**Tuning the mean nearest-neighbour distance of ZrBrN (single layer) by biaxial strain in its plane**

The aim of this series is to determine at which biaxial strain in its plane the mean nearest-neighbour distance of ZrBrN (single layer) reaches 2.3744 Å, within 0.0020 Å. Calculations with SevenNet-l3i5+D3(BJ) in SevenNet are used to answer this. It should be noted that results can be obtained only at -2, -1, 0, +1 and +2 %.

The initial run was made at 0 % and produced 2.3568 Å. It is established that stretching a crystal usually moves its atoms apart. Given that the value so far is too low, the next setting to examine is +2 %, and its result is 2.3749 Å.

This lies within the tolerance of the target, and the search is concluded after two runs. If the runs are interpolated, 2.3744 Å exactly is expected at approximately +1.94 %.